At which pressure does the mean nearest-neighbour distance of TaNbO4 (Cmmm) reach 2.002 Å, within 0.001 Å? Calculations with PBEsol in GPAW 26.7.0 answer this. Calculations can be done at 0, 3, 6 and 9 GPa and at no other setting.

The search begins at 0 GPa, with a result of 2.011 Å.

It is known that pressure usually brings the atoms closer together. With the current value too high, the search continues at 3 GPa, which yields 2.002 Å.

The result lies close enough to 2.002 Å, so the search stops after two runs.